### Looking through crystals of space group P-43m that contain nitrogen for a crystal of the right mean nearest-neighbour distance

Among 15 crystals of space group P-43m that contain nitrogen, the goal is a mean nearest-neighbour distance of 1.65 Å, within 0.02 Å. Candidates are calculated individually with PET-OMAD-S using UPET. The table below lists the mean atomic mass of each candidate, which is known in advance.

| candidate | mean atomic mass (u) |
|---|---|
| B3SbN4 | 26 |
| GaSb3N4 | 61 |
| Mg4ZrN4 | 27 |
| Al4AsN3 | 28 |
| Mg4HfN4 | 37 |
| Ni4N | 50 |
| Mg4SnN4 | 30 |
| Ga4AsN3 | 49 |
| GaAl3N4 | 26 |
| CuBC4N4 | 18 |
| In3BN4 | 51 |
| Sc3GaN4 | 33 |
| ScAl3N4 | 23 |
| AlB3N4 | 14 |
| In4PN3 | 67 |

For crystals of space group P-43m that contain nitrogen, earlier results show that those with a higher mean atomic mass mostly have a larger mean nearest-neighbour distance. That helps decide which candidate to try next. I started with B3SbN4, whose mean nearest-neighbour distance comes out as 1.73 Å. The value is above the target. A crystal with a lower mean atomic mass is needed, so I took ScAl3N4 (mean atomic mass of 23 u), and it gives 1.93 Å. The result for ScAl3N4 moved away from the target, against the rule of thumb, so the mean atomic mass is not the only thing that matters here. Since the result is too high, I moved to a crystal with a lower mean atomic mass, namely AlB3N4 (14 u), which gives 1.64 Å. So this is the one, and the search ends after three runs.